The biaxial strain in the (001) plane that gives FeCuSe2 (P-42m) a chosen volume per atom

At what biaxial strain in the (001) plane does FeCuSe2 (P-42m) have a volume per atom of 19.7 Å³, within 0.1 Å³? PBEsol runs in the unnamed plane-wave code are used to find out. The available settings are -3, -1.5, 0, +1.5 and +3 %, and nothing in between can be run.

Starting at -1.5 % yields 18.7 Å³. So far the result is too low, and stretching a crystal usually gives it more volume. That points to 0 %, which gives 19.0 Å³. A straight line through the last two runs reaches the target near +3.5 %. The nearest available setting is +3 %, which gives 19.7 Å³. This lies within the tolerance. Done in three runs.